Calculations with PBEsol+D3 in GPAW are used to determine the shear strain between [110] and [001] at which MgO (rock salt) reaches a minimum direct gap of 4.566 eV, allowing a deviation of 0.010 eV. Calculations are available only at 0, +1.8, +3.6 and +5.4 %, so the answer can be given only in terms of these settings.

At 0 %, the initial run produces 4.806 eV. With the first run at one end of the range producing a value that was too high, only settings lying on one side were left to examine. Of these, +3.6 % came next, and the result was 4.656 eV. A linear estimate from the two latest runs gives about +5.8 % for the target, and the nearest available setting, +5.4 %, produces 4.572 eV. This lies within the tolerance of the target, and the search therefore ends here.

The table below summarises these runs, each listed in its place in the sequence of the work.

| strain (%) | minimum direct gap (eV) |
|---|---|
| 0 | 4.806 |
| 3.6 | 4.656 |
| 5.4 | 4.572 |